We're looking through 9 crystals of three elements for an electronic permittivity of 9.157, with a tolerance of 0.200. The electronic permittivity of each candidate is calculated with PBEsol in VASP as we go. The table below lists the band gap of each candidate, known from earlier calculations.

| candidate | band gap (eV) |
|---|---|
| AlB2N3 (Cmc2_1) | 4.761 |
| LaAlO3 (R-3c) | 3.948 |
| ZrSnO3 (P4mm) | 1.267 |
| Al2GaP3 (I-4m2) | 1.454 |
| Na3AsS4 (P-42_1c) | 1.405 |
| VBO4 (I-4) | 2.903 |
| AlGa4P5 (R3m) | 1.446 |
| LaAlO3 (C2/m) | 2.992 |
| MgCdSe2 (I-42d) | 1.488 |

Earlier results for crystals of three elements show that those with a larger band gap mostly have a lower electronic permittivity, so we use that to choose. The first candidate is LaAlO3 (R-3c), and it gives 4.755. Below the target. Next is Al2GaP3, whose band gap is smaller at 1.454 eV, giving 9.036. Here we have it: this crystal is the one we wanted.